**Finding the biaxial strain in the (001) plane that gives NaSr2LaTi4O12 (P-42m) a wanted mean nearest-neighbour distance**

For NaSr2LaTi4O12 (P-42m) I look for the biaxial strain in the (001) plane that brings the mean nearest-neighbour distance to 2.056 Å within 0.001 Å. The runs are r2SCAN+D3(BJ) calculations done in the unnamed code. Only the settings -1.6, -0.8, 0, +0.8 and +1.6 % are open to calculation.

At 0 % the result is 2.071 Å. The value so far is too high. Since stretching a crystal usually moves its atoms apart, I move to -0.8 %, which gives 2.064 Å.

The linear estimate through the last two points is -1.71 %. Taking the nearest available setting, -1.6 %, I obtain 2.056 Å. With this value inside the tolerance, the search is complete after three runs.